The question addressed is which of 13 crystals of space group I4mm has a formation energy of -1.970 eV/atom, within 0.100 eV/atom. The formation energy is calculated one candidate at a time with LDA in VASP 6.6.1.

The table below lists the known mean atomic mass of each candidate.

```
candidate    mean atomic mass (u)
Hg3Sn2TeSe4                   128
RbBaLi2Se4                     69
Sr4BiSb                       114
Sn2Pb3TeSe4                   130
ZrWO5                          51
AlBiTeO2                       79
Cs2TiIBrCl4                    74
SrLaCuO4                       51
BaCaVO4                        42
LaIrSi3                        83
ZrTiGe2O6                      38
MnFe2Co2                       57
RbCaLi2Se4                     57
```

Earlier results for crystals of space group I4mm show that those with a higher mean atomic mass mostly have a higher formation energy. This trend is used to guide the choice of candidates.

A first calculation was made for Hg3Sn2TeSe4, giving -0.236 eV/atom.

Since the result was too high, Cs2TiIBrCl4 was chosen next for its lower mean atomic mass of 74 u. A value of -1.937 eV/atom was obtained.

This crystal is therefore taken to be the one sought, and the search is concluded after two runs.